Which pressure brings the shortest interatomic distance of Au (fcc) to 2.888 Å, within 0.002 Å, can be answered with PBEsol calculations in the unnamed plane-wave code, and that is what was done here. Keep in mind that the available settings are limited to -2, -1, 0, 1.8, 2.1, 4.2, 4.5, 9, 15, 18, 22.5, 30, 45 and 60 GPa.

The search begins at 22.5 GPa, which gives 2.795 Å. Because pressure usually brings the atoms closer together, a result that is too low points toward 4.5 GPa. Running that setting gives 2.864 Å. A straight line through the last two runs reaches the target at about −1.76 GPa. The nearest available setting is −2 GPa, which gives 2.899 Å. Drawing a straight line through the two most recent points puts the target near 0.04 GPa, so the next run is at 0 GPa, the closest setting available, and it yields 2.887 Å. That meets the target within the tolerance, so we can stop here.